To find the pressure at which CsVMo2O8 (P-3m1) has a lattice parameter c of 7.3714 Å (within 0.0400 Å), calculations were run with PBE+U using SIESTA 5.4.2. Within this data set, results can only be looked up at 0, 2, 4 and 8 GPa.

The search starts at 8 GPa, where the result is 7.1003 Å.

So far the value is too low. It is known that pressure usually shortens the lattice parameters. This points to 4 GPa as the next setting, and the run there gives 7.3989 Å. The result is within the tolerance, so the search stops here.